Searching over the biaxial strain in the (0001) plane for a wanted mean nearest-neighbour distance of Hf3N2 (R3m)

At which biaxial strain in the (0001) plane does the mean nearest-neighbour distance of Hf3N2 (R3m) reach 2.245 Å? We allow a tolerance of 0.001 Å and find the answer with MACE-MPA-0 calculations in MACE. Before we look for an answer, keep in mind that calculations can only be run at a fixed set of settings, namely -0.75, 0, +0.75 and +1.5 %.

The first run, at 0 %, gives 2.242 Å.

The value so far is too low. We know that stretching a crystal usually moves its atoms apart, so the next setting should lie on the side this points to. We try +0.75 %, which gives 2.245 Å. Because this is within the tolerance, the search is finished after two runs.